## Target density within crystals of space group P6/mmm

Target: a density of 3.8 g/cm³, within 0.2 g/cm³, among 13 crystals of space group P6/mmm. Calculations run one candidate at a time, with LDA in CP2K.

The mean atomic mass is already known for every candidate and is listed below.

| candidate | mean atomic mass (u) |
|---|---|
| LaZn5 | 77.63 |
| KAl9Co2 | 33.32 |
| KIn9Ni2 | 99.16 |
| MoB2 | 39.19 |
| LaH2F | 39.98 |
| FeSi | 41.97 |
| KGa9Co2 | 65.37 |
| ScP2 | 35.63 |
| SnSb | 120.23 |
| Cd | 112.41 |
| KIn9Co2 | 99.20 |
| YP2 | 50.28 |
| CaGa2 | 59.84 |

For crystals of space group P6/mmm, earlier calculations found a higher density mostly where the mean atomic mass is higher. The next candidate is picked on that basis.

Starting with KIn9Co2: 7.4 g/cm³. That is too high, so the next candidate should have a lower mean atomic mass: ScP2, with 35.63 u, which gives 3.8 g/cm³. That matches the target of 3.8 g/cm³ within the tolerance. Search done after two runs.